For CaMnFeP2 (I-4m2), the mean nearest-neighbour distance is to be brought to 2.3910 Å within 0.0020 Å by choosing the biaxial strain in the (001) plane. Runs use WC in SIESTA 5.4.2. Runs are possible only at -2, -1, 0, +1 and +2 %.

First run at +1 %: the result is 2.3787 Å. The value so far is too low. Since stretching a crystal usually moves its atoms apart, the next setting is +2 %, on the side this points to. It gives 2.3906 Å. That meets the target of 2.3910 Å within the tolerance, so no further runs are needed.